The Debye temperature of 14 crystals of space group Fd-3m is not yet known. One with 502.47 K, within 20.00 K, is wanted. They are calculated one at a time with MACE-MPA-0 in MACE.

Earlier calculations provide the volume per atom of every candidate. The table shows them.

```
candidate  volume per atom (Å³)
TiO2                     24.869
Lu2Ge2O7                 10.998
In3O4                    14.899
Ta2Hg2O7                 13.576
Hf3N4                    13.124
Zr3N4                    13.798
AuO2                     16.270
MgNiO2                    9.672
Sn2Sb2O7                 13.589
RbOs2Se6                 27.992
Sn3N4                    13.269
HfNbC2                   11.910
Co3Te4                   21.068
CsAlSe2                  39.781
```

For crystals of space group Fd-3m, earlier results link volume per atom and Debye temperature. A larger volume per atom usually comes with a lower Debye temperature. The next candidate is chosen on this basis.

The search starts with Hf3N4. The result is 376.78 K.

The result lies below the target. Next is MgNiO2, with a smaller volume per atom of 9.672 Å³. It gives 713.44 K.

The linear estimate from the last two results is a volume per atom of about 11.835 Å³. Among the remaining candidates, HfNbC2 is nearest, with 11.910 Å³. The result is 626.32 K.

The search ends without a match. The results so far and the rule behind the search put the wanted volume per atom between 11.910 Å³ and 13.124 Å³. No untried candidate falls in that range. The closest result was for HfNbC2, at 626.32 K.